# Cs3TaO8 (I-42m): the biaxial strain in the (110) plane needed for a wanted band gap

I search for the biaxial strain in the (110) plane that brings the band gap of Cs3TaO8 (I-42m) to 3.01 eV ± 0.01 eV, calculating with PBEsol in VASP. Before these calculations, all structures were relaxed with r2SCAN. Runs are available at -1.5, 0, +1.5 and +3 % and at no other settings.

At 0 %, the result is 3.06 eV.

That is too high, and one run does not show which way to go, so I try −1.5 %. It gives 3.10 eV.

From a straight line through the last two points, the target lies at roughly +1.9 %. I use +1.5 % and get 3.01 eV.

It matches the target of 3.01 eV within the tolerance. Search complete.